The task is to find, among 9 crystals of space group C222, a crystal whose band gap is 3.7 eV, within 0.1 eV. Each candidate is calculated in turn with HSE06 as implemented in VASP 6.6.1. The calculations start from structures that had been relaxed with r2SCAN.

For all candidates, the mean atomic mass is known in advance, as given in the following table.

```
candidate,mean atomic mass (u)
Y2Sc5InN8,39.3
AuPdSn8,125.3
HfSn3O8,55.2
HfTi3O8,37.5
HfTi2VO8,37.8
Zr3HfSe8,90.3
Al4Cu2AsPSe4,54.7
In4Cu2AsPSe4,84.0
Sc4GeSnTe8,99.4
```

The choice of the next candidate follows a tendency seen in earlier results for crystals of space group C222, where a higher mean atomic mass mostly goes with a smaller band gap.

We start with Al4Cu2AsPSe4, which gives 1.9 eV. Since the result is too low, the next candidate should have a lower mean atomic mass. We choose HfTi3O8, with 37.5 u, and obtain 3.7 eV. This crystal matches the target of 3.7 eV within the tolerance and is the one that was looked for.